Which of 12 crystals of four elements has a shear modulus of 24.75 GPa, within 3.00 GPa? Candidates are calculated one by one, using PET-OMat-S in UPET. Values of volume per atom from earlier calculations are available for all candidates and are given here.

| candidate | structure | volume per atom (Å³) |
|---|---|---|
| Si5GeP2N6 | Pm | 13.501 |
| BaHfAl2O6 | P4/mmm | 10.709 |
| Ta4SeS3N4 | I4mm | 13.240 |
| Li2V3MnO8 | R3m | 10.829 |
| Mg4Cd4Se3S5 | R3m | 26.004 |
| AlIn2SbAs2 | Cm | 29.497 |
| Rb2InAuI6 | P4/mmm | 42.482 |
| Ta3NbSi4C8 | I-4m2 | 12.424 |
| Mg3Zn2Cd3Te8 | Pm | 33.917 |
| Zn2HgSe2S | I-4m2 | 24.590 |
| Ta2FeBiO8 | Cm | 13.055 |
| MgHgTeSe | P3m1 | 31.913 |

Earlier results for crystals of four elements show that those with a larger volume per atom mostly have a lower shear modulus. This guides the choice of candidates. We began with BaHfAl2O6, which gives 114.49 GPa. The value exceeds the target. We therefore moved to Rb2InAuI6, whose volume per atom is larger at 42.482 Å³, and obtained 7.55 GPa. From the last two results, a linear estimate puts the target at a volume per atom of roughly 37.372 Å³. Among those left, Mg3Zn2Cd3Te8 is nearest with 33.917 Å³. It yielded 13.98 GPa. This is below the target, so a crystal with a smaller volume per atom was chosen next: AlIn2SbAs2, whose volume per atom is 29.497 Å³. It gives 25.82 GPa. This crystal meets the requirement, and no further candidates need checking.